## Search over pressure for a target band gap of Si2GeSnO8 (Pm)

Calculations with PBE, performed in VASP, were used to establish at which pressure the band gap of Si2GeSnO8 (Pm) came to 2.22 eV within a tolerance of 0.02 eV. The calculations were restricted to 0, 2.5, 5 and 7.5 GPa, and no other settings were available.

The first run, at 0 GPa, gave 1.98 eV. Since the first run already lay at an end of the range and fell below the target, the remaining choices lay on a single side. The search moved to 5 GPa, where the result was 2.23 eV. As this was within the tolerance, the search stopped at that point.